Finding the biaxial strain in its plane that gives MnBiSbTe4 (single layer) a chosen mean nearest-neighbour distance

The task: find the biaxial strain in its plane at which MnBiSbTe4 (single layer) has a mean nearest-neighbour distance of 3.0092 Å, within 0.0020 Å. We calculate with PBE in GPAW. Runs are available at 0, +1.2, +2.4 and +3.6 % and at no other setting, so the answer must be one of these.

Our first setting is 0 %. It gives 2.9727 Å. The last value is too low, and stretching a crystal usually moves its atoms apart. So we step to +2.4 %, where the calculation returns 2.9974 Å. A straight line through the last two runs reaches the target at about +3.5 %. The nearest available setting is +3.6 %, which gives 3.0101 Å. That value lies close enough to the target, 3.0092 Å, and we stop after three runs.

The table below lists every run described above, in the order in which we made them.

| strain (%) | mean nearest-neighbour distance (Å) |
|---|---|
| 0 | 2.9727 |
| 2.4 | 2.9974 |
| 3.6 | 3.0101 |